Out of 13 crystals that contain palladium, which one has a Fermi velocity of 2.559 ×10⁵ m/s, within 0.300 ×10⁵ m/s? We calculate Fermi velocity one candidate at a time with PBEsol in Quantum ESPRESSO.

For each candidate, the volume per atom is already known from earlier calculations, as shown in the table.

```
candidate     structure  volume per atom (Å³)
CuAgPdSn          F-43m                 15.86
Cu2PdSn           F-43m                 14.57
CoNiPd2            Pmmm                 12.67
Ga2Pd      antifluorite                 17.08
PdS           NiAs type                 15.79
Fe2CoPd            P3m1                 12.21
PdPt3              R-3m                 14.85
TlPd3            I4/mmm                 16.09
Pd2RhIr            C2/m                 14.13
PdIrSi2            Pmm2                 13.63
ZnIn2Pd            Pmm2                 18.31
CuPd2Sn         Heusler                 15.11
Cu2PdSn         Heusler                 14.48
```

In crystals that contain palladium, the trend from earlier results is that the Fermi velocity is mostly higher where the volume per atom is larger. We'll let that guide the choice. We begin with Cu2PdSn (F-43m) and get a Fermi velocity of 10.540 ×10⁵ m/s. Too high. Next is CoNiPd2, whose volume per atom is smaller at 12.67 Å³, and it gives 2.819 ×10⁵ m/s. So this is the crystal we were looking for.